The aim is to find the biaxial strain in the (0001) plane at which Ga4InSb3P2 (R3m) has a strain normal to the plane of -0.723 %, to within 0.070 %. Calculations were performed with PBEsol using VASP. The search is restricted to the computed settings, namely -1.5, -0.75, +0.75 and +1.5 %.

The run at +0.75 %, the first of the series, gives -0.365 %. As a crystal that is stretched in a plane usually gets thinner across it, and the value obtained so far was too high, the search continued with +1.5 %. The result was -0.720 %. With -0.720 % at +1.5 %, the target of -0.723 % is met. In total, two runs were required.